## Which of the crystals of space group P3m1 has the wanted maximum zone-centre phonon frequency without LO shift

So here's the problem: of 11 crystals of space group P3m1, which one has a maximum zone-centre phonon frequency without LO shift of 375.09 cm⁻¹, to within 4.00 cm⁻¹? We'll compute the maximum zone-centre phonon frequency without LO shift one candidate at a time, with Stillinger-Weber in LAMMPS.

The mean atomic mass of every candidate is known in advance, so here it is.

| candidate | mean atomic mass (u) |
|---|---|
| Cd3SeS2 | 80.1 |
| Zn6Cd2SeS7 | 57.5 |
| CdHgS2 | 94.3 |
| Cd4TeSe2S | 95.9 |
| Zn6Te2SeS3 | 68.6 |
| Zn3Hg3Te5S | 122.3 |
| ZnCd2S3 | 64.4 |
| Hg6Se5S | 135.9 |
| Cd4Hg2Se5S | 106.5 |
| Hg6TeSe3S2 | 136.0 |
| HgCdSe2 | 117.7 |

So for crystals of space group P3m1, the earlier results suggest a rule: when the mean atomic mass is higher, the maximum zone-centre phonon frequency without LO shift is mostly lower. We use that to pick candidates.

1. The first candidate is Hg6TeSe3S2, which gives 333.70 cm⁻¹.
2. We're under the target, so the next candidate should have a lower mean atomic mass. HgCdSe2 has 117.7 u, and it comes out at 249.03 cm⁻¹.
3. The rule of thumb doesn't hold for HgCdSe2: the result got further from the target, so other things matter besides the mean atomic mass. Since that's too low, we look for a lower mean atomic mass. For Zn6Cd2SeS7 the mean atomic mass is 57.5 u, and the result is 458.84 cm⁻¹.
4. A linear estimate from the last two results points to a mean atomic mass of roughly 81.5 u. So we take Cd3SeS2, whose mean atomic mass is 80.1 u, and get 371.61 cm⁻¹.

This result falls within the tolerance, which makes this crystal the one being looked for.